To determine at which biaxial strain in the (0001) plane the density of MoSe2 (P6_3/mmc) comes to 7.276 g/cm³ (within 0.030 g/cm³), we performed a series of PBE+D3(BJ) calculations with VASP. Runs can be carried out only at -3, -1.5, 0, +1.5 and +3 %, with no intermediate settings.

The search starts at 0 % with a result of 7.120 g/cm³. It is known that stretching a crystal usually lowers its density. As the value reached so far is too low, the search moves to the side this points to, where -3 % gives 7.471 g/cm³. The linear estimate based on the last two runs is about -1.3 %, and the closest setting that can be used, -1.5 %, gives 7.291 g/cm³. Since this is within the tolerance, the search is complete after three runs.